Searching among crystals of space group I-42d for a given effective electron mass

Among 10 crystals of space group I-42d, one is sought whose effective electron mass equals 0.364 mₑ to within 0.030 mₑ. Candidates are calculated one by one with r2SCAN in the unnamed code. The band gap of each candidate is known from earlier calculations and is listed below.

```json
[
  {"candidate": "MgCdO2", "band gap (eV)": 1.673},
  {"candidate": "AlAgTe2", "band gap (eV)": 1.692},
  {"candidate": "Ga2GeS", "band gap (eV)": 1.182},
  {"candidate": "Si2PbN4", "band gap (eV)": 1.314},
  {"candidate": "LiYS2", "band gap (eV)": 3.323},
  {"candidate": "Ge2SnN4", "band gap (eV)": 1.496},
  {"candidate": "Hf2AlPt2Sb", "band gap (eV)": 1.147},
  {"candidate": "InAlSb2", "band gap (eV)": 1.010},
  {"candidate": "BePbN2", "band gap (eV)": 0.488},
  {"candidate": "GaAlSb2", "band gap (eV)": 1.107}
]
```

In earlier results for crystals of space group I-42d, the band gap and the effective electron mass mostly rise together: a larger band gap comes with a larger effective electron mass. The search uses this.

Starting with InAlSb2, the result is 0.062 mₑ.

To raise the value, a candidate with a larger band gap is taken: AlAgTe2, at 1.692 eV. The result is 0.140 mₑ.

Since the value is too low, the search moves to a larger band gap. LiYS2, with 3.323 eV, gives 0.818 mₑ.

The search ends without a match. From the results so far and the rule guiding the search, the wanted crystal should have a band gap between 1.692 eV and 3.323 eV. None of the untried candidates falls in that interval. The closest result was that of AlAgTe2, at 0.140 mₑ.